At which biaxial strain in the (001) plane does the Fermi velocity of TiNbMo2 (Imm2) reach 4.25 ×10⁵ m/s, within 0.02 ×10⁵ m/s? Calculations with LDA in FLEUR are used to find it. The crystal structures had been relaxed beforehand with PBEsol. No settings other than 0, +0.8, +1.6 and +2.4 % can be run.

Starting at 0 % gives 4.43 ×10⁵ m/s.

Too high at the extreme setting, so the next run moves inward. At +1.6 % the result is 4.13 ×10⁵ m/s.

A straight line through the last two runs reaches the target at about +0.96 %. The nearest available setting is +0.8 %, which gives 4.25 ×10⁵ m/s.

That meets the target of 4.25 ×10⁵ m/s. Search complete.